The aim was to find which of 11 crystals that contain tantalum had a formation energy of 0.13 eV/atom, within 0.03 eV/atom. The formation energy was calculated for one candidate at a time with PET-MAD-S 1.6 in UPET 0.3.1.

Earlier calculations had already given the volume per atom of every candidate. These values are listed below.

| candidate | structure | volume per atom (Å³) |
|---|---|---|
| TaNb4C3N2 | Amm2 | 11.327 |
| Ta7Ir | Pm-3 | 17.462 |
| TaNbW2Si6Ge2 | Pm | 14.291 |
| TiTa | WC type | 17.900 |
| TiTaAl6 | P4/mmm | 15.611 |
| Ta3WC4 | C2/m | 10.893 |
| Ta3V7C6 | P-62m | 10.420 |
| TaMo2N3 | P6_3/mmc | 10.277 |
| Ta2NbC3 | Immm | 11.164 |
| Ta2VW3 | Cmmm | 16.166 |
| TaRe2 | I4/mmm | 15.739 |

Among crystals that contain tantalum, earlier results had shown that the formation energy was mostly higher where the volume per atom was larger. The candidates were picked with this in mind.

For Ta7Ir, the first candidate, the formation energy came out as -0.24 eV/atom. The result was too low. Next came TiTa, with a larger volume per atom of 17.900 Å³, which gave 0.12 eV/atom. The crystal sought had been found, after two runs.